For La2NiSnO6 (P4/mmm), the pressure is varied until the calculated change in volume per atom equals −3.096 % within 0.100 %. All runs use MACE-MPA-0 in MACE 0.3.16. Calculations are available only at the settings 1.5, 3, 4.5 and 6 GPa.

The search begins at 3 GPa, where the result is −1.667 %.

A second point is needed, as the value is too high but one run cannot show which way to go. At 4.5 GPa, the result is −2.433 %.

From the last two runs, a linear estimate puts the target at roughly 5.8 GPa. At 6 GPa, the nearest setting available, the result is −3.156 %.

That result is within the tolerance, and the search is complete after three runs.